To find the share of As replaced by P at which BAs (wurtzite) attains a mean nearest-neighbour distance of 2.007 Å, within 0.005 Å, we performed a series of PBEsol calculations with the unnamed plane-wave code. Since runs are possible only at 0, 25, 50, 75 and 100 %, the answer is restricted to these values.

The first calculation, at 50 %, gives 1.981 Å. As this falls short of the target and the direction of the dependence was not yet known, we made a second run at 75 % and obtained 1.964 Å. The previous step took the value further from the target, and the next calculation was therefore made at 0 %, on the other side. It yields 2.059 Å. The results at 0 % and 50 % enclose the target, and a run at 25 %, between these two, gives 2.009 Å. This value lies within the tolerance, so the search was complete after four runs.